### The pressure at which MgTiO3 (R-3) reaches the target density

For MgTiO3 (R-3), the density is to be brought to 4.02 g/cm³, within 0.01 g/cm³, by varying the pressure. Calculations with PBEsol in Quantum ESPRESSO supply the values. Calculations are available only at 0, 2.5, 5 and 7.5 GPa.

A first calculation at 0 GPa yields 3.91 g/cm³. It is established that pressure raises the density. With the value so far too low, the search continues at 2.5 GPa. The result is 3.96 g/cm³.

A linear estimate from the last two results puts the target near 5.5 GPa. The closest setting available, 5 GPa, gives 4.02 g/cm³. The search ends here, after three runs. The result is within the tolerance.